## A target band gap among crystals of space group I4mm that contain oxygen

The question is which of 12 crystals of space group I4mm that contain oxygen has a band gap of 3.7 eV, to within 0.1 eV. Candidates are calculated one after the other with LDA in GPAW. All calculations start from structures that had been relaxed with PBE.

The mean atomic mass is already known for every candidate. The table below lists it.

```
candidate,mean atomic mass (u)
YBiTeO2,91.5
TaNbO5,50.6
InBiSeO2,87.0
AlBiTeO2,79.1
SrLuGaO4,56.6
CaYGaO4,37.5
SrCaTi2O6,31.9
ScBiTeO2,82.7
SrYGaO4,44.3
ZrWO5,50.7
Ba4ZrHf2TiO12,61.9
LaMgAlO4,36.3
```

In crystals of space group I4mm that contain oxygen, the band gap and the mean atomic mass have mostly varied in opposite directions in earlier results. The search relies on this tendency when choosing candidates.

The first candidate is YBiTeO2. Its band gap comes out as 0.6 eV. The result is below the target. Moving to a lower mean atomic mass leads to SrYGaO4, whose mean atomic mass is 44.3 u. The calculation gives 3.7 eV. With this result the sought crystal is found. The search is complete.